For Zn2SeS (P3m1), the thickness of a film with (11-20) faces is sought at which the minimum direct gap equals 2.392 eV to within 0.020 eV. The runs were made in GPAW 26.7.0 with LDA. For this question, results can be obtained at 3.8, 5.8, 7.7 and 9.6 Å only.

A first run was made at 7.7 Å, giving 2.331 eV.
This value is too low, and from a single run the direction of the correction cannot be told, so a second run was made at 9.6 Å. It gave 2.179 eV.
The next run was made on the other side, at 5.8 Å, because the last step had gone the wrong way. It gave 2.382 eV.
The value is accepted, since it falls within the tolerance of the target. The search ends after three runs.